This section describes a search for the thickness of a film with (110) faces that brings the electron affinity of ZnTe (zinc blende) to 3.26 eV, with a tolerance of 0.02 eV. All runs use r2SCAN in VASP. No setting other than 4.3, 8.6, 12.8 and 17.1 Å can be used in a run.

The initial setting is 4.3 Å, for which the calculation gives 2.90 eV. Because the first run was placed at the end of the available range and its value was too low, the search is restricted to the settings on one side. The next run uses 12.8 Å, and 3.27 eV is obtained. The target is thereby met within the tolerance, so no further runs are made.